## Finding a match in Young's modulus among crystals of space group Fmm2 that contain germanium

Among 8 crystals of space group Fmm2 that contain germanium, I looked for one with a Young's modulus of 214 GPa, give or take 8 GPa. Each candidate was calculated separately with SevenNet-l3i5 in SevenNet 0.13.0.

For each candidate, the volume per atom is already available from earlier calculations:

\begin{tabular}{lr}
\hline
candidate & volume per atom (Å³) \\
\hline
ZnAg2GeSe2S2 & 23.88 \\
W3SiGe5 & 15.08 \\
W3Si2Ge4 & 14.76 \\
V4Co2Ni2Si3Ge & 13.69 \\
Li2ZnGeSe2S2 & 22.02 \\
V4Co2Ni2SiGe3 & 14.06 \\
W3Si4Ge2 & 14.26 \\
W3Si5Ge & 14.00 \\
\hline
\end{tabular}

Looking at earlier results for crystals of space group Fmm2 that contain germanium, those with a larger volume per atom tend to have a lower Young's modulus. I used that to pick candidates. W3Si2Ge4 comes first, at 240 GPa. Since the result is above the target, I picked a crystal with a larger volume per atom, W3SiGe5 with 15.08 Å³, and got 219 GPa. This one meets the target of 214 GPa, so the search ends here after two runs.